## Matching the mean nearest-neighbour distance of Si2Ge (Cm) to a target value through the strain along [010] under uniaxial stress

At which strain along [010] under uniaxial stress does the mean nearest-neighbour distance of Si2Ge (Cm) come to 2.3763 Å, within 0.0006 Å? This is determined with Tersoff in LAMMPS 22 Jul 2025. No settings other than -2, -1, 0, +1 and +2 % were considered in the runs.

At +1 %, the first run yields 2.3741 Å. It is known that stretching a crystal usually moves its atoms apart. As the current value is too low, +2 % is run next and gives 2.3763 Å. The target of 2.3763 Å is met within the tolerance, and the search is stopped.